The search concerns Nb2Si3C5 (R3m): which strain along [0001] under uniaxial stress gives a mean nearest-neighbour distance of 1.945 Å, within 0.001 Å? It is carried out with PBEsol in Quantum ESPRESSO 7.5. Runs are restricted to the settings -2, -1, 0, +1 and +2 %.

A first run at −2 % gives 1.928 Å. So far the result is too low. It is known that stretching a crystal usually moves its atoms apart. The next setting was therefore −1 %, which gave 1.933 Å. A linear estimate from the last two runs puts the target near +1.4 %. The closest setting available is +1 %, which gives 1.942 Å. The last two runs, joined by a straight line, point to about +1.7 %. At +2 %, the nearest available, 1.945 Å is obtained. This is close enough to the target. The search was completed in four runs.